Maximum atomic spin moment of FeNi (P4/mmm) as a function of pressure

For FeNi (P4/mmm), the pressure is varied until the calculated maximum atomic spin moment equals 2.505 μB within 0.004 μB. All runs use PBEsol in SIESTA 5.4.2. Calculations are available only at the following settings: 0, 2, 4 and 8 GPa.

The starting point is 0 GPa. The result there is 2.596 μB. With the first run at the limit of the range giving too high a value, the remaining settings all lie on one side of it. Of these, 2 GPa is taken next. The result is 2.574 μB. Using a linear estimate from the last two runs, the target lies at about 8.3 GPa. The nearest available setting, 8 GPa, gives 2.508 μB. This satisfies the tolerance, and the search is concluded.